**The density of crystals of two elements: finding a match to a target**

One at a time, 11 crystals of two elements are calculated with GAM in VASP until one has a density of 12.707 g/cm³, within 0.600 g/cm³. The mean atomic mass of each candidate is already known:

```
candidate  structure  mean atomic mass (u)
VIr           P4/mmm                   122
IrO2          rutile                    75
VPt        CsCl type                   123
MgO2            Pa-3                    19
YP5           P2_1/m                    41
HfIr          P4/mmm                   185
TaPt       CsCl type                   188
TiPt       CsCl type                   121
Ni3Sn4          C2/m                    93
NbPt       CsCl type                   144
PdSi2       fluorite                    54
```

In earlier results for crystals of two elements, mean atomic mass and density mostly rise together, a higher mean atomic mass coming with a higher density. The next candidate is chosen accordingly.

For Ni3Sn4, the first candidate, the density is 8.427 g/cm³.

Too low. Moving to a higher mean atomic mass, the next candidate is NbPt (144 u), which yields 13.916 g/cm³.

The last two results, joined by a straight line, suggest a mean atomic mass of about 133 u. Among the rest, VPt (123 u) is nearest. It gives 13.107 g/cm³.

The search therefore ends here with the crystal sought.